Which of the crystals that contain oxygen has the wanted band gap

Candidates: 16 crystals that contain oxygen. Wanted: a band gap of 1.88 eV, tolerance 0.20 eV. The band gap is computed candidate by candidate with WC in Quantum ESPRESSO 7.5.

For each candidate, the formation energy is already known from earlier calculations. The values are:

| candidate | structure | formation energy (eV/atom) |
|---|---|---|
| CaZr2PbO6 | Pmm2 | -2.9034 |
| TiGeO3 | cubic perovskite | -2.0721 |
| Na2MoO4 | spinel | -2.0764 |
| BaSbClO2 | Cmcm | -2.1359 |
| MoO3 | P4/nmm | -1.9461 |
| La3InO | Pm-3m | -1.4822 |
| AgNO3 | R3m | -0.2451 |
| SrO | rock salt | -2.8328 |
| YCuO3 | cubic perovskite | -1.9079 |
| BaSrZrTiO6 | F-43m | -3.2890 |
| Na4WMoO8 | F-43m | -2.1079 |
| YAsO4 | I4_1/amd | -2.3799 |
| ZnIn4CdO8 | F-43m | -1.5264 |
| Na2WO4 | spinel | -2.1394 |
| SrTiO3 | cubic perovskite | -3.2668 |
| La2AlInO6 | R-3 | -2.9450 |

Known trend for crystals that contain oxygen: as formation energy rises, band gap mostly falls. The choice of candidates follows this. Candidate 1 is Na2MoO4. The calculated band gap is 4.43 eV. That is too high. Next comes a crystal with a higher formation energy: La3InO, at -1.4822 eV/atom. It gives 0.00 eV. Linear estimate from the last two results: formation energy of about -1.7344 eV/atom. Nearest remaining candidate: YCuO3, -1.9079 eV/atom. Result: 0.00 eV. Too low. So the next pick has a lower formation energy. TiGeO3, with -2.0721 eV/atom, gives 2.00 eV. This crystal fits. The search is complete after four runs.